We search for the strain along [110] under uniaxial stress at which the mean nearest-neighbour distance of Zr2SiGeO8 (I-4) reaches 1.792 Å within 0.001 Å, using MACE-MPA-0+D3(BJ) calculations in MACE. The available settings are limited to -2.4, -1.2, 0, +1.2 and +2.4 %.

The first run, at 0 %, gives 1.798 Å.

We know that stretching a crystal usually moves its atoms apart. As the present value is too high, the search continues with −1.2 % and obtains 1.792 Å.

This meets the target: at −1.2 %, the value is 1.792 Å, after two runs in total.